# Screening crystals that contain iridium for a target density of states near the Fermi level

The question is which of 11 crystals that contain iridium has a density of states near the Fermi level of 0.92 states/eV per atom, within 0.04 states/eV per atom. The density of states near the Fermi level is calculated with LDA in SIESTA 5.4.2, one candidate at a time.

The mean atomic mass is already known for every candidate, as listed below.

```
candidate,structure,mean atomic mass (u)
IrP4,Immm,63
Pt3Ir,P4/mmm,194
Al4NiIr2Ru,Cmmm,82
TiCu4Ir,F-43m,82
Al3NiIrRu,P4mm,72
AlCuIr2,P4/mmm,119
NiAgIr2,P4/mmm,138
Co4NiCu2Ir,P2/m,77
AlCuIr,Imma,94
Sr2TiIrO6,P4/mmm,51
IrRu3Si4,Pm,76
```

Earlier results for crystals that contain iridium show that those with a higher mean atomic mass mostly have a higher density of states near the Fermi level. That is a useful guide when choosing the next candidate. I started with TiCu4Ir, which gives 0.76 states/eV per atom. Too low. A higher mean atomic mass should help, so AlCuIr is next, with a mean atomic mass of 94 u, and it gives 0.42 states/eV per atom. The result for AlCuIr moved away from the target. The mean atomic mass is a guide here, not the whole story. We are below the target, so I chose NiAgIr2, which has a higher mean atomic mass (138 u). The calculation gives 1.36 states/eV per atom. Fitting a straight line to the last two results gives a mean atomic mass of about 117 u. The remaining candidate closest to that is AlCuIr2 (119 u), and it comes out at 0.92 states/eV per atom. So this crystal is the one, found after four runs.